## A target minimum direct gap among crystals of space group C2

This entry looks for a minimum direct gap of 2.417 eV, to within 0.100 eV, among 9 crystals of space group C2, calculating one candidate at a time with PW91 in GPAW. Relaxation of the structures was done separately, with PBE, ahead of these runs.

For guidance, the table gives the known mean atomic mass of every candidate.

| candidate | mean atomic mass (u) |
|---|---|
| Al3BiAs2O12 | 35.1 |
| Si2SnSe6 | 72.1 |
| Au2BiAsO8 | 67.2 |
| Al3As2PO12 | 25.2 |
| PdPtF8 | 45.3 |
| ZnAl2P2I2 | 62.2 |
| Si2SnO6 | 30.1 |
| Si2SnS6 | 40.8 |
| ScInSi2O7 | 29.8 |

Within crystals of space group C2, earlier results mostly pair a higher mean atomic mass with a smaller minimum direct gap. The selection follows this.

For Al3As2PO12, the first candidate, the calculated minimum direct gap is 4.216 eV.

With the value too high, PdPtF8 comes next for its higher mean atomic mass of 45.3 u, and it gives 0.734 eV.

The two most recent results, joined by a straight line, point to a mean atomic mass of roughly 35.6 u. Al3BiAs2O12, with 35.1 u, is the nearest remaining candidate, and its calculation gave 1.887 eV.

A linear estimate from the last two results places the target near a mean atomic mass of 30.4 u. The closest remaining candidate is Si2SnO6 (30.1 u), which gives 3.434 eV.

All four runs are done, and the search stops without a crystal that meets the target of 2.417 eV. By the rule we followed and the values in hand, the mean atomic mass should lie between 30.1 u and 35.1 u. Among the candidates not yet tried, none lies there. Best so far: Al3BiAs2O12, with 1.887 eV.